## InSe (R3m): steering its volume per atom with the strain along [0001] under uniaxial stress

Calculations with PBE+D3(BJ) in VASP are used to find the strain along [0001] under uniaxial stress at which the volume per atom of InSe (R3m) comes to 29.25 Å³, within 0.04 Å³. The available runs cover -3, -2, -1 and 0 % and nothing in between.

We start at 0 % and obtain 29.32 Å³. So far the result is too high, and stretching a crystal usually gives it more volume. That points the search toward −2 %, where the value becomes 28.94 Å³. Between −2 % and 0 % the value should pass the target, so −1 % is the next choice. The result is 29.13 Å³. No setting reaches the target of 29.25 Å³. It lies between the results for the neighbouring settings −1 % and 0 %, but neither is within the tolerance. The closer of the two is 0 %, with 29.32 Å³, and a straight line between the two results meets the target at about −0.4 %.